Goal: find, among 13 crystals of space group C2, a crystal whose electronic permittivity is 3.2 give or take 0.2. Method: r2SCAN, code: unnamed code, one crystal per run.

Earlier calculations give the minimum direct gap for each candidate, as listed below.

| candidate | minimum direct gap (eV) |
|---|---|
| Be2Cd2Te3Se | 2.016 |
| Li2Al2SeS3 | 3.842 |
| Cu2B2SeS3 | 1.805 |
| Al2Au2SeS3 | 2.641 |
| InPSe2S2 | 2.466 |
| Li2In2SeS3 | 2.499 |
| Al2Cu2TeS3 | 1.617 |
| YScSi2O7 | 5.512 |
| Al2Ag2SeS3 | 2.318 |
| Al2Ag2TeSe3 | 1.694 |
| AlPSe2S2 | 2.131 |
| B3BiO6 | 4.964 |
| Mg2Cd2Te3Se | 1.969 |

Among crystals of space group C2, a larger minimum direct gap mostly goes with a lower electronic permittivity, according to earlier results. This tells us where to look first.

First up is InPSe2S2, with a result of 5.7. The result is above the target. We move to a larger minimum direct gap and pick Li2Al2SeS3 (3.842 eV), which gives 4.1. Fitting a straight line to the last two results gives an estimated minimum direct gap of 4.616 eV. B3BiO6, at 4.964 eV, is the best match left. It yields 3.3. The result lies within the tolerance, so this crystal is the one we wanted.